Worked example: tuning the mean nearest-neighbour distance of ZrIr3 (Cu3Au type) through the biaxial strain in the (001) plane

Using UPET and PET-OMAD-S, we search for the biaxial strain in the (001) plane at which ZrIr3 (Cu3Au type) reaches a mean nearest-neighbour distance of 2.7839 Å within 0.0008 Å. Calculations are available only at the following settings: -1.5, 0, +1.5 and +3 %.

We begin at +1.5 % and obtain 2.7821 Å.

So far the result is too low. We know that stretching a crystal usually moves its atoms apart. Following that, the next run uses +3 % and yields 2.7842 Å.

That value lies close enough to the target of 2.7839 Å, and the search stops after two runs.

By interpolation, the setting for exactly 2.7839 Å is about +2.79 %.